## Solution sheet: thickness of a film with (11-20) faces and the electron affinity of Al2BAs3 (P3m1)

Task: find the thickness of a film with (11-20) faces at which Al2BAs3 (P3m1) has an electron affinity of 4.004 eV, within 0.030 eV. The runs use PBEsol in VASP. The available settings are 3.8, 5.7, 7.6 and 9.5 Å, and no others.

Start at 9.5 Å. The result is 4.499 eV. The first value was too high, and it came from an end setting. Only one direction is open. The next run uses 5.7 Å and gives 4.436 eV. Right direction, not far enough. We continue to 3.8 Å and get 3.997 eV. The value lies within the tolerance, so we stop.

Here are all the runs, in the order in which they were made.

```
thickness (Å)  electron affinity (eV)
9.5                             4.499
5.7                             4.436
3.8                             3.997
```